At what biaxial strain in the (111) plane does the density of Ru (fcc) reach 12.542 g/cm³, within 0.020 g/cm³? This is determined by calculations with rSCAN in VASP 6.6.1. Runs can be carried out at the following settings only: -1, -0.5, 0, +0.5 and +1 %.

The search begins at -0.5 %, with a result of 12.445 g/cm³. It is known that stretching a crystal usually lowers its density. With the current value too low, this points to -1 % as the next setting, which gives 12.537 g/cm³. This value meets the tolerance, and no further runs are needed.